Question: at which thickness of a film with (10-10) faces does the ionisation energy of InP (wurtzite) reach 5.32 eV, within 0.01 eV? Answered with LDA calculations in GPAW 26.7.0. Calculations can be done at 3.6, 7.1, 10.7 and 14.3 Å only.

At 14.3 Å the calculation gives 5.27 eV.

With the first run at one end of the range and its value too low, there is only one direction left to search. 10.7 Å comes next and yields 5.28 eV.

Continuing in the same direction to 7.1 Å gives 5.32 eV.

This is within the tolerance, so the search ends.

Runs, in the order made:

| thickness (Å) | ionisation energy (eV) |
|---|---|
| 14.3 | 5.27 |
| 10.7 | 5.28 |
| 7.1 | 5.32 |